We look for a crystal with a minimum direct gap of 1.64 eV, within 0.10 eV, among 11 crystals of three elements. Candidates are calculated one at a time with PBEsol+D3(BJ), using the unnamed code. Previous calculations provide the volume per atom for all candidates, summarised here.

| candidate | volume per atom (Å³) |
|---|---|
| WMoS4 (P-6m2) | 16.41 |
| Mg2Al2Se5 (P-3m1) | 22.01 |
| KNbO3 (P4mm) | 12.55 |
| ScGaO3 (R32) | 10.47 |
| AlAgO2 (P6_3/mmc) | 10.72 |
| Mg2SnO4 (spinel) | 11.07 |
| Mg2TiO4 (spinel) | 10.29 |
| AlAuS2 (P6_3/mmc) | 18.38 |
| Mg2SiO4 (spinel) | 9.24 |
| Si2N2O (Cmc2_1) | 11.75 |
| AlCuO2 (P6_3/mmc) | 9.70 |

The selection is guided by a trend seen in earlier results for crystals of three elements: a larger volume per atom mostly comes with a smaller minimum direct gap.

Starting with Mg2SnO4, the calculated minimum direct gap is 2.10 eV. This is too high, so the next candidate has a larger volume per atom: KNbO3, whose volume per atom is 12.55 Å³. It gives 2.43 eV. With KNbO3, the value moved away from the target despite the rule of thumb, so the volume per atom is not the whole story. The search carries on from here. Since the value is too high, the next choice is WMoS4, with a larger volume per atom of 16.41 Å³. The result is 1.66 eV. That value is close enough to 1.64 eV, so this crystal is the one sought, found after three runs.